For 13 crystals of space group Pm, the question is which one has a minimum direct gap of 3.58 eV within 0.20 eV. Runs use G0W0@PBE with VASP 6.6.1, one crystal at a time. All crystal structures are those relaxed with PBEsol before the present runs. The candidates and their mean atomic masses, known in advance:

```
candidate   mean atomic mass (u)
YMgGaSnN4                     45
In3BN4                        51
Ga3AlN4                       37
Al3InN4                       31
ZnAl2SnN4                     37
Ga4TeSeS2                     69
Ga4SeS3                       57
Zr2HfTiO8                     45
ZrHfTi2S8                     52
Ga5InAs3P3                    65
ZnBe3O4                       20
Al4TeSeS2                     47
CsNaH2O2                      32
```

Within crystals of space group Pm, earlier data link a higher mean atomic mass with a smaller minimum direct gap in most cases. This guides the choice, and the rule is not applied beyond crystals of space group Pm. The search begins with In3BN4, whose minimum direct gap comes out at 0.59 eV. The result falls short of the target. Next is Al3InN4, whose mean atomic mass is lower at 31 u, and it gives 3.54 eV. This crystal is the one that was looked for. No further candidates are checked.